Find one of 11 crystals of space group P-43m whose entropy at 298 K is 25.77 J/(K·mol of atoms), within 1.00 J/(K·mol of atoms). You compute the candidates one after another using r2SCAN in VASP 6.6.1.

For each candidate we already know the volume per atom from previous calculations, as the table shows.

```json
[
  {"candidate": "SiGe3C4", "volume per atom (Å³)": 11.6},
  {"candidate": "Mg3HgTe4", "volume per atom (Å³)": 34.1},
  {"candidate": "Mg4TeSe3", "volume per atom (Å³)": 27.9},
  {"candidate": "Si3GeC4", "volume per atom (Å³)": 10.7},
  {"candidate": "GaB3N4", "volume per atom (Å³)": 7.2},
  {"candidate": "Mg4Te3Se", "volume per atom (Å³)": 31.7},
  {"candidate": "Ni4Si5Ge3", "volume per atom (Å³)": 13.9},
  {"candidate": "Ga3BN4", "volume per atom (Å³)": 9.8},
  {"candidate": "MgHg3Te4", "volume per atom (Å³)": 35.1},
  {"candidate": "Cu3AsSe4", "volume per atom (Å³)": 21.5},
  {"candidate": "Cu3PSe4", "volume per atom (Å³)": 20.5}
]
```

Among crystals of space group P-43m, those with a larger volume per atom mostly have a higher entropy at 298 K in earlier results, and this guides our choice.

For SiGe3C4, the first candidate, you obtain 12.49 J/(K·mol of atoms).

Since the value falls short of the target, Cu3PSe4 comes next, with a larger volume per atom of 20.5 Å³. It gives 36.83 J/(K·mol of atoms).

Joining the last two results by a straight line, you expect the target at a volume per atom of about 16.5 Å³. You pick Ni4Si5Ge3, at 13.9 Å³, and get 25.62 J/(K·mol of atoms).

That matches the target of 25.77 J/(K·mol of atoms), and the search ends after three runs.